Which of 14 crystals of four elements reaches a volume per atom of 26.04 Å³, within 1.00 Å³? Candidates are calculated one after another with r2SCAN in VASP 6.6.1. Each candidate's mean atomic mass is known in advance:

```
candidate           mean atomic mass (u)
Hf3Nb2SiN6 (P-3m1)                    69
SrAgSBr (P4/nmm)                      77
ZnCdSnO4 (Pmma)                       51
Y2ScInN4 (P2/m)                       49
Cs2Pb2Br5Cl (Fmm2)                   112
Zr2NiPtSi4 (Pm)                       69
CoNi2Mo2Si4 (P3m1)                    53
Cd6Te4SeS (Cm)                       108
NaSr2SiBr (P4mm)                      61
Sr2ScTaO6 (P4/mmm)                    50
Al3In2As4P (Imm2)                     64
CaZrPI (R3m)                          72
Co2NiPtGe8 (C2/m)                     79
InB5Sb4As2 (P3m1)                     67
```

Earlier results for crystals of four elements mostly pair a higher mean atomic mass with a larger volume per atom. The next candidate is chosen on that basis.

The first candidate is Sr2ScTaO6, with a volume per atom of 13.37 Å³.

The value is too low. CaZrPI, whose mean atomic mass is higher at 72 u, gives 25.66 Å³.

This is close enough to 26.04 Å³. The crystal sought has been found after two runs.